One candidate at a time, the band gap of 12 crystals that contain boron is calculated with PBE in CP2K until one comes to 0.9 eV, within 0.2 eV. Geometries were taken from a prior relaxation with r2SCAN.

Each candidate's mean atomic mass is available in advance, as listed here.

| candidate | structure | mean atomic mass (u) |
|---|---|---|
| NaBF4 | Cmcm | 18.3 |
| K3TaNb2B2O12 | Amm2 | 34.9 |
| Al2InBN4 | P3m1 | 29.5 |
| GaInBN3 | P3m1 | 39.6 |
| SrTi2B2O7 | R32 | 26.4 |
| YB4 | P4/mbm | 26.4 |
| ZrTaB2 | P4/mmm | 73.4 |
| WB | Cmcm | 97.3 |
| SrAl2B2O7 | R32 | 22.9 |
| Ga2InBN4 | P3m1 | 40.1 |
| AlB3N4 | P-4m2 | 14.4 |
| Nb5B6 | Cmmm | 48.1 |

Trend from earlier results, limited to crystals that contain boron: higher mean atomic mass, mostly smaller band gap. Candidates are picked accordingly.

First calculated: ZrTaB2, at 0.0 eV. The value is below the target, so Ga2InBN4 comes next. Its mean atomic mass, 40.1 u, is lower, and its result is 0.9 eV. This is the crystal that was looked for, after two runs.